Our question is simple to state: what thickness of a film with (010) faces brings the density of states near the Fermi level of MoSiGe (Cmmm) to 1.256 states/eV per atom, to within 0.050 states/eV per atom? Calculations with PBEsol in SIESTA will tell us. Before these calculations, the crystal structures had been relaxed with a different method, PBE. Runs are available at 4, 8.1, 12.1 and 16.2 Å and at no other settings.

To begin, we try 12.1 Å. The result is 0.410 states/eV per atom. We are below the target, so we need a second point to see the trend. At 16.2 Å we get 0.313 states/eV per atom. We moved away from the target, so the next run is on the other side, at 4 Å. The result is 1.279 states/eV per atom. That result is close enough to 1.256 states/eV per atom, and we can stop.